At which strain along [001] under uniaxial stress does the density of HfNbO4 (P-4m2) reach 8.652 g/cm³, within 0.010 g/cm³? Calculations with PBEsol in VASP answer this. The settings available for runs are 0, +1.2, +2.4 and +3.6 %, and no others.

At +1.2 %, the first run yields 8.727 g/cm³. The value so far is too high. We know that stretching a crystal usually lowers its density. This points to +3.6 % as the next setting. It gives 8.573 g/cm³.

By a linear estimate, the target lies at about +2.4 %. The next run is at +2.4 %, the nearest available setting. It yields 8.649 g/cm³. This is close enough to the target of 8.652 g/cm³. The search is complete.